### Biaxial strain in the (0001) plane required for a target volume per atom of CsTiBr3 (P6_3/mmc)

Calculations with PBEsol in VASP determine the biaxial strain in the (0001) plane at which the volume per atom of CsTiBr3 (P6_3/mmc) comes to 30.412 Å³, within 0.070 Å³. Calculations are available only at 0, +1, +2 and +3 %.

Starting at 0 % gives 29.948 Å³.

With the value too low and given that stretching a crystal usually gives it more volume, the next run uses +1 %. It gives 30.414 Å³.

This meets the target within the tolerance, and no further runs are needed.